**A target change in volume per atom among tungsten-doped crystals that contain nitrogen**

Among 12 tungsten-doped crystals that contain nitrogen, we search for one with a change in volume per atom of -1.24 % within 0.10 %, calculating each candidate separately with r2SCAN in the unnamed plane-wave code.

Earlier calculations provide the distance to the site's neighbours of each candidate, as listed below.

| candidate | crystal structure | defect | mean distance to neighbours (Å) |
|---|---|---|---|
| SiN2 | Pa-3 | W-doped, cell of 48 atoms | 2.04 |
| Hf8CN4 | R-3m | W-doped, cell of 52 atoms | 2.22 |
| TiMoN2 | C2/m | W-doped, cell of 32 atoms | 2.13 |
| TiNb4N5 | I4/mmm | W-doped, cell of 50 atoms | 2.20 |
| Zr2Hf3N5 | R-3m | W-doped, cell of 30 atoms | 2.28 |
| HfNb3Mo2N6 | P3m1 | W-doped, cell of 48 atoms | 2.14 |
| Hf2Ti2NbN5 | R3m | W-doped, cell of 40 atoms | 2.22 |
| Zr2HfTiN4 | P2/m | W-doped, cell of 32 atoms | 2.26 |
| HfNbCN | R3m | W-doped, cell of 28 atoms | 2.23 |
| Hf2InN | P6_3/mmc | W-doped, cell of 32 atoms | 2.25 |
| Si2N2O | Cmc2_1 | W-doped, cell of 60 atoms | 1.94 |
| Ti2AlN | P6_3/mmc | W-doped, cell of 32 atoms | 2.14 |

For tungsten-doped crystals that contain nitrogen, earlier results show that a larger distance to the site's neighbours mostly goes with a smaller change in volume per atom, and the choice of candidates followed this trend. The first calculation, for W-doped Hf8CN4, gives -0.70 %. Since the value is too high, the next candidate is W-doped Zr2HfTiN4, with a larger distance to the site's neighbours of 2.26 Å. Its result is -1.23 %. The result matches the target of -1.24 % within the tolerance, so this crystal is the one sought.